## Adjustment of share of Ti replaced by V to reach a specified distance to the site's neighbours for TiSi2 (Fddd)

This search addresses the share of Ti replaced by V at which TiSi2 (Fddd) attains a distance to the site's neighbours of 2.6369 Å (tolerance 0.0020 Å), using VASP at the PBE level. The search was confined to the discrete settings 0, 8.33, 12.5 and 25 %.

An initial run at 8.33 % yields 2.6496 Å. Since the value is too high and its dependence on the setting is not yet known, a run at 25 % is added, giving 2.6373 Å. The tolerance is therefore satisfied, and the search was completed after two runs.